Which biaxial strain in the (11-20) plane brings the volume per atom of ZnS (wurtzite) to 19.777 Å³, give or take 0.060 Å³? The answer comes from CHGNet 0.3.0 calculations in the chgnet package. The data set covers -3, -1.5, 0, +1.5 and +3 % and no intermediate settings.

At 0 %, the starting run gives 20.283 Å³. The value so far is too high. Since stretching a crystal usually gives it more volume, the next run uses -3 %, which gives 19.740 Å³.

This is within the tolerance, so the search ends here. By interpolation, the setting for exactly 19.777 Å³ is about -2.80 %.